Which of 8 crystals that contain ruthenium has a volume per atom of 21.124 Å³, within 0.200 Å³? The volume per atom is calculated for one candidate at a time, with SCAN in VASP.

All candidates have a known mean atomic mass. The table gives these values.

```
candidate	structure	mean atomic mass (u)
CoRuSi2	P4/mmm	54.04
Ta3RuO8	Cmmm	64.33
NbRu	CsCl type	96.99
Ni2RuSi6	P-3m1	43.00
Fe7Ru	P-6m2	61.50
ZrNbRu2Si2	Pm	73.74
BaRu2As2	I4/mmm	97.86
TiRu	CsCl type	74.47
```

For crystals that contain ruthenium, earlier results link the mean atomic mass and the volume per atom. A higher mean atomic mass mostly means a larger volume per atom. The choice of candidates follows this rule. For Fe7Ru, the first candidate, the calculated volume per atom is 10.271 Å³. This is under the target. Next is BaRu2As2, with a higher mean atomic mass of 97.86 u. The result is 21.209 Å³. BaRu2As2 meets the target with 21.209 Å³. This took two runs.